Candidates: 9 crystals of three elements. Target effective electron mass: 0.447 mₑ, within 0.010 mₑ. Method: PBEsol in GPAW with local orbitals, one candidate at a time. Structure relaxation used a different method: PBE. Earlier calculations give the minimum direct gap of each candidate:

\begin{tabular}{lr}
\hline
candidate & minimum direct gap (eV) \\
\hline
Ga2CdS4 (I-4) & 2.00 \\
Li3PO4 (Pmn2\_1) & 5.85 \\
Ga2CdSe4 (I-4) & 1.27 \\
HfAg4S4 (I-42m) & 1.51 \\
InTlTe2 (I4/mcm) & 0.69 \\
AlIn3O6 (R3) & 1.53 \\
Ga5SbP4 (Imm2) & 0.48 \\
ZnBe3O4 (Amm2) & 3.44 \\
CsInI2 (P-3m1) & 2.52 \\
\hline
\end{tabular}

Earlier results for crystals of three elements show a trend. Those with a larger minimum direct gap mostly have a larger effective electron mass. This guides the choice.

The opening candidate, HfAg4S4, yields 0.317 mₑ.

The result is too low. Next is CsInI2, with a larger minimum direct gap (2.52 eV). It gives 0.391 mₑ.

The linear estimate calls for a minimum direct gap near 3.28 eV. The closest remaining candidate is ZnBe3O4, with 3.44 eV. The result is 0.451 mₑ.

This crystal fits the requirement. No further candidates are needed.